At which pressure does the band gap of Sr2HfTiO6 (P4/mmm) reach 1.82 eV, within 0.01 eV? Calculations with revPBE in SIESTA 5.4.2 answer this. The settings available for runs are 0, 3, 6 and 9 GPa, and no others.

A run at 0 GPa comes first. It gives 1.76 eV. The first run at an extreme setting gave a value that was too low. This leaves settings on one side only. We therefore try 3 GPa. The result is 1.82 eV. This falls within the tolerance of the target value, 1.82 eV. The search ends after two runs.